Si5Ge2Sn3 (R3m): finding the biaxial strain in the (0001) plane that gives a chosen mean nearest-neighbour distance

This section determines the biaxial strain in the (0001) plane at which Si5Ge2Sn3 (R3m) attains a mean nearest-neighbour distance of 2.4887 Å, with a tolerance of 0.0007 Å. All runs use GFN1-xTB in tblite 0.8.0. The available runs are limited to -4.5, -3, -1.5 and 0 %.

At -3 %, the calculation yields 2.4934 Å.

The value so far is too high. It is known that stretching a crystal usually moves its atoms apart. The next setting is therefore -4.5 %, on the side this points to. It gives 2.4889 Å. The target is reached at -4.5 %, where the value is 2.4889 Å. This took two runs.